Out of 11 sheets that contain sulfur, the goal is one with an electron affinity of 4.5 eV, within 0.1 eV. Candidates are calculated one after another with r2SCAN+rVV10 in VASP. The crystal structures were relaxed beforehand with PBE+D3(BJ), not with the method used for these values.

For each candidate, the band gap is known from earlier work. The table lists them.

| candidate | form | band gap (eV) |
|---|---|---|
| HfSeS | 3 layers | 0.9 |
| HfSn2S6 | 2 layers | 1.3 |
| ZnPS3 | 2 layers | 2.7 |
| Ga2InSe2S | single layer | 2.3 |
| InS | parallel, S over In | 1.8 |
| Al2SeS | single layer | 2.4 |
| HfS2 | single layer | 1.5 |
| MoS2 | turned 180°, S over Mo | 1.3 |
| ZrHfS4 | single layer | 1.4 |
| Bi4Te4SeS | 2 layers | 0.7 |
| WS2 | parallel, S over S | 1.8 |

Earlier results for sheets that contain sulfur show that those with a larger band gap mostly have a smaller electron affinity. That is a useful guide when choosing the next candidate.

First up is HfS2, with an electron affinity of 5.1 eV. To bring the value down, the next candidate needs a larger band gap. That is InS, with 1.8 eV, which gives 4.5 eV. So this crystal is the one, found after two runs.